At which biaxial strain in the (001) plane the in-plane stress of CsGaS2 (C2/c) comes to -0.635 GPa, within 0.050 GPa, is settled here by calculations with PBE in VASP. Only the settings -2.4, -1.2, +1.2 and +2.4 % were available for the runs.

At +1.2 %, the first run yields 0.232 GPa.

It is known that more stretching needs more tensile stress. With the present value too high, the next run therefore uses -1.2 %, which yields -0.283 GPa.

The last two runs, joined by a straight line, place the target at about -2.8 %. At -2.4 %, the nearest setting to that, the result is -0.620 GPa.

This is within the tolerance, so the search ends here.